**Determination of the biaxial strain in the (110) plane that yields a prescribed density in InBN2 (P-4m2)**

The biaxial strain in the (110) plane at which the density of InBN2 (P-4m2) reaches 6.495 g/cm³, within 0.006 g/cm³, is sought here by calculations with PBEsol in Quantum ESPRESSO. The settings considered here are restricted to -1, -0.5, 0, +0.5 and +1 %.

At +0.5 %, a value of 6.429 g/cm³ is obtained. It is known that stretching a crystal usually lowers its density. With the current value too low, the calculation was therefore repeated at −0.5 %, which yielded 6.491 g/cm³. This lies within the tolerance, and the search was concluded after two runs.